Problem: find the share of S replaced by Se for which the density of ZnS (zinc blende) is 4.8 g/cm³, within 0.1 g/cm³. Method: calculations with PBEsol, carried out in GPAW 26.7.0. Only the settings 0, 25, 50 and 100 % are available for the runs, so the answer has to be one of these.

We start at 25 %. The result is 4.5 g/cm³.

The value lies below the target, but from one run we cannot tell which way to move. A run at 100 % gives 5.4 g/cm³.

A linear estimate based on the last two runs gives about 50 %. Running at the nearest setting, 50 %, yields 4.8 g/cm³.

Since this value lies within the tolerance, no further run is needed.